The question here is which pressure sets the lattice parameter a of FeCo (CsCl type) to 2.758 Å, within 0.001 Å, and we answer it with LDA calculations in VASP. The available settings are 0, 1.5, 3 and 4.5 GPa, and no others.

The first run, at 3 GPa, gives 2.752 Å. The current result is too low. It is known that pressure usually shortens the lattice parameters. The search accordingly steps to 0 GPa, where the value becomes 2.763 Å. The last two runs, joined by a straight line, point to about 1.4 GPa. At 1.5 GPa, the nearest available setting, the result is 2.758 Å. The value falls within the tolerance, and the search concludes here.